The question was which of these 11 crystals that contain phosphorus reaches an effective electron mass of 0.314 mₑ, give or take 0.020 mₑ. I worked through them one by one with PBEsol in VASP 6.6.1.

From earlier calculations, the minimum direct gap of each candidate is already known:

```
candidate        structure  minimum direct gap (eV)
Au3PS4              Pmn2_1                      1.2
Al2BP3               I-4m2                      0.9
ZrP2S6                Fdd2                      2.1
AlGaIn2As2P2          Pmm2                      0.6
Zn3P2O8             P2_1/c                      3.7
Al3Ga2P4N               Cm                      1.1
HfRhP         half-Heusler                      1.0
Ga4As3P                R3m                      0.7
Al2Ga5As6P             R3m                      0.8
TiCoP         half-Heusler                      2.2
Al3B2As2P3             R3m                      0.5
```

For crystals that contain phosphorus, previous results suggest that a larger minimum direct gap tends to mean a larger effective electron mass, and I picked candidates accordingly.

The first crystal I calculated was Al3Ga2P4N, which gave 0.458 mₑ. That was too high. I tried Al2Ga5As6P next, with a minimum direct gap of 0.8 eV, which is smaller, and found 0.053 mₑ. A linear estimate from the two latest results gives a minimum direct gap near 1.0 eV. I picked HfRhP, whose minimum direct gap of 1.0 eV is closest, and found 0.585 mₑ. A straight line through the last two results puts the target at a minimum direct gap of about 0.9 eV. Of the crystals left, Al2BP3 comes nearest (0.9 eV), and it gave 0.325 mₑ. So this one fits, and I did not need to look further.